To find which of 10 crystals of two elements has a transverse speed of sound of 1.383 km/s within 0.050 km/s, candidates are calculated one at a time with SevenNet-l3i5+D3(BJ) in SevenNet. The following values of volume per atom come from earlier calculations on the candidates.

| candidate | structure | volume per atom (Å³) |
|---|---|---|
| ZnO | P4_2/mnm | 12.7 |
| P2O3 | Fd-3m | 17.2 |
| SiO2 | P3_221 | 12.6 |
| ZnO | rock salt | 10.0 |
| ZnS | P6_3mc | 19.5 |
| NaN3 | R-3m | 14.5 |
| ZrO2 | P4_2/nmc | 11.5 |
| HfO2 | fluorite | 10.7 |
| MgS | P6_3mc | 22.3 |
| HfO2 | P2_1/c | 11.5 |

In earlier results for crystals of two elements, volume per atom and transverse speed of sound have mostly moved in opposite directions, a larger volume per atom going with a lower transverse speed of sound. This helps decide which candidate to try.

For the first candidate, NaN3, the result is 1.965 km/s. To bring the value down, a crystal with a larger volume per atom is chosen: P2O3, at 17.2 Å³. It gives 1.407 km/s. This is the crystal the search was looking for, found after two runs.